Among 12 crystals with the cubic perovskite structure that contain oxygen, we look for a density of 5.3 g/cm³. Anything within 0.2 g/cm³ will do. The density comes from LDA calculations in CP2K, done for one candidate after another. Each candidate's mean atomic mass is known in advance. The table gives it:

```
candidate	mean atomic mass (u)
LaScO3	46
ScAlO3	24
CsBiO3	78
YTiO3	37
SiPbO3	57
LaAlO3	43
AlGaO3	29
RbBiO3	68
RbAsO3	42
LaCuO3	50
TlBiO3	92
LaTiO3	47
```

We can use a trend seen in crystals with the cubic perovskite structure that contain oxygen. Those with a higher mean atomic mass mostly have a higher density.

We begin with ScAlO3. Its calculated density is 4.4 g/cm³. To bring the value up, the next candidate has a higher mean atomic mass: AlGaO3 (29 u). The result is 5.2 g/cm³. This crystal meets the target, 5.3 g/cm³, and we stop after two runs.